**Tuning the in-plane stress of WMo6C7 (Cm) by biaxial strain in the (100) plane**

Calculations with PET-OMat-S, carried out in UPET 0.3.1, are used to find the biaxial strain in the (100) plane that brings the in-plane stress of WMo6C7 (Cm) to −15.4 GPa, within 1.0 GPa. Runs exist for -2, -1, +1 and +2 % only.

A first calculation at +2 % returns 12.6 GPa. Given that more stretching needs more tensile stress, and that the present result is too high, the search continues with −1 %. The value there is −7.5 GPa. The last two runs, joined by a straight line, point to roughly −2.2 %. −2 % is the closest setting available and yields −15.6 GPa. That result meets the target of −15.4 GPa within the tolerance, so no further runs are needed.